This search asks which pressure gives TiCo3Ru3Mo (P4mm) a volume per atom of 12.21 Å³, within 0.01 Å³. The calculations are done with PBEsol in VASP. Runs can be done at 0, 2, 4 and 6 GPa, but not at any setting in between or beyond.

Our starting point is 4 GPa, which gives 12.29 Å³. Physics helps here: pressure lowers the volume per atom. As the current value is too high, we move to 6 GPa. The result is 12.21 Å³. That falls close enough to 12.21 Å³, and the search is done.